The aim was to find the biaxial strain in the (100) plane at which the density of Sn5Pb5Te4S6 (Cm) reached 6.768 g/cm³, within 0.030 g/cm³. This was done with PBEsol calculations in VASP. Runs were possible at -2.4, -1.2, 0, +1.2 and +2.4 % and at no intermediate or further settings.

At 0 %, the first run gave 6.929 g/cm³.

The result up to this point had been too high. As stretching a crystal usually lowers its density, +1.2 % lay on the side that should correct this, and it gave 6.781 g/cm³.

The result lay within the tolerance of the target, so the search for 6.768 g/cm³ was complete after two runs.